This record addresses the following question: which of 9 crystals that contain magnesium has a formation energy of -0.42 eV/atom, within 0.09 eV/atom? The formation energy is calculated for one candidate at a time with PBE in the unnamed plane-wave code.

The volume per atom of each candidate is known from earlier calculations and is listed below.

| candidate | volume per atom (Å³) |
|---|---|
| Mg2SiGeO6 (R3) | 9.6 |
| Li2MgAg (Pmma) | 18.0 |
| Li2MgSb (P4/mmm) | 19.7 |
| MgZnSi2P3N (P1) | 17.5 |
| MgAuP (P-62m) | 17.7 |
| LaMg (CsCl type) | 31.2 |
| Mg4Zn3O7 (R-3m) | 9.9 |
| Mg2HfSiO6 (R3) | 10.3 |
| Mg2Hg2SeS3 (R3m) | 25.8 |

For crystals that contain magnesium, earlier results indicate that volume per atom and formation energy mostly rise together. Candidates with a larger volume per atom are therefore expected to have a higher formation energy. For Mg4Zn3O7, the first crystal calculated, the formation energy is -2.08 eV/atom. Too low, so the search moves to a larger volume per atom. Li2MgSb, with 19.7 Å³, gives -0.43 eV/atom. As the result falls within the tolerance, this crystal is the one the search was for.